Here the goal is a density of 8.45 g/cm³ for SrHf2PbO6 (Pmm2), to within 0.03 g/cm³, by adjusting the biaxial strain in the (001) plane. I did the calculations with MACE-MPA-0 in MACE. The only settings I can do runs at are -3, -1.5, 0, +1.5 and +3 %.

I started at 0 % and got 8.61 g/cm³. So far the value is too high. We know that stretching a crystal usually lowers its density, so the next setting I tried was +3 %. It gave 8.26 g/cm³. A straight line through the last two runs reaches the target at about +1.4 %. The nearest setting I can use is +1.5 %, which gives 8.44 g/cm³. That is within the tolerance, so I stopped there.